The task is to find, among 15 crystals of space group P3m1, a crystal whose transverse speed of sound is 2.230 km/s to within 0.100 km/s. Each candidate is calculated separately using UPET with PET-MAD-S 1.6. The table below gives the mean nearest-neighbour distance of each candidate, as known from earlier calculations.

```json
[
  {"candidate": "TaWC", "mean nearest-neighbour distance (Å)": 2.14},
  {"candidate": "Al3In3PN5", "mean nearest-neighbour distance (Å)": 2.00},
  {"candidate": "Mg4TeSe2S", "mean nearest-neighbour distance (Å)": 2.56},
  {"candidate": "In6AsP5", "mean nearest-neighbour distance (Å)": 2.56},
  {"candidate": "Ta2Nb2CN3", "mean nearest-neighbour distance (Å)": 2.22},
  {"candidate": "Cd2HgTe2Se", "mean nearest-neighbour distance (Å)": 2.75},
  {"candidate": "GaInAsP", "mean nearest-neighbour distance (Å)": 2.44},
  {"candidate": "Ge5PbC6", "mean nearest-neighbour distance (Å)": 1.99},
  {"candidate": "Zn5HgTe3S3", "mean nearest-neighbour distance (Å)": 2.47},
  {"candidate": "Al2GaN3", "mean nearest-neighbour distance (Å)": 1.90},
  {"candidate": "GaIn2BiP2", "mean nearest-neighbour distance (Å)": 2.52},
  {"candidate": "InAuPd2Sn", "mean nearest-neighbour distance (Å)": 2.70},
  {"candidate": "La2Au2GeSn", "mean nearest-neighbour distance (Å)": 2.87},
  {"candidate": "MgCu7Se2S6", "mean nearest-neighbour distance (Å)": 2.27},
  {"candidate": "MgSnPbSe3", "mean nearest-neighbour distance (Å)": 2.91}
]
```

For crystals of space group P3m1, the transverse speed of sound is mostly lower where the mean nearest-neighbour distance is larger, according to earlier results. This guided my choice.

Starting with GaInAsP, I get 2.616 km/s for the transverse speed of sound. Above target, so the next candidate is Mg4TeSe2S, with a larger mean nearest-neighbour distance of 2.56 Å. It gives 2.298 km/s. I therefore ended the search here, since this is the crystal I set out to find.